At which pressure does the volume per atom of ZrTiSi4 (Amm2) reach 14.3 Å³, within 0.1 Å³? Calculations with CHGNet 0.3.0 in the chgnet package are used to answer this. Calculations are available at 0, 4, 8 and 12 GPa and at no other settings.

We begin at 0 GPa, where the calculation yields 15.6 Å³.

It is known that pressure lowers the volume per atom. Given a value that is too high, the search turns to 8 GPa, where the result is 14.7 Å³.

The linear estimate from the last two runs is about 11.6 GPa, and the nearest available setting, 12 GPa, yields 14.3 Å³.

This lies within the tolerance of the target, and the search ends after three runs.

In the table below, the runs are listed once more, in the order in which they were performed.

```
pressure (GPa)  volume per atom (Å³)
0                               15.6
8                               14.7
12                              14.3
```